Among 8 crystals that contain mercury, one with a minimum direct gap of 0.448 eV, within 0.030 eV, is sought. Calculations with PBEsol in Quantum ESPRESSO 7.5 are run one candidate at a time. Earlier calculations report the formation energy for all candidates. The values are collected in the following table.

| candidate | formation energy (eV/atom) |
|---|---|
| Mg3HgTe3Se (R3m) | -0.7005 |
| Mg4HgSe2S3 (R3m) | -1.1026 |
| Cd2HgS3 (P3m1) | -0.4767 |
| Cd5Hg2S7 (R3m) | -0.4982 |
| MgHgTe2 (P6_3mc) | -0.4597 |
| ScGaHgO4 (R3m) | -2.0206 |
| Mg3Hg2Te5 (I-4m2) | -0.5325 |
| Cs2HgS2O6 (R-3m) | -1.4222 |

For crystals that contain mercury, earlier results link the formation energy and the minimum direct gap. A higher formation energy mostly means a smaller minimum direct gap. The choice of candidates follows this rule. The first candidate is Cs2HgS2O6. Its minimum direct gap comes out at 1.827 eV. This is too high, so the next candidate has a higher formation energy: Cd2HgS3, with -0.4767 eV/atom. It gives 0.281 eV. A straight line through the last two points suggests a formation energy of about -0.5788 eV/atom. The candidate left that comes nearest is Mg3Hg2Te5, with -0.5325 eV/atom. It gives 0.654 eV. Too high. A crystal with a higher formation energy is next. Cd5Hg2S7 has -0.4982 eV/atom and gives 0.306 eV. This search closes without a result. The target is 0.448 eV. The results so far place the wanted formation energy between -0.5325 eV/atom and -0.4982 eV/atom. No untried candidate has a value there. The best result was 0.306 eV, for Cd5Hg2S7.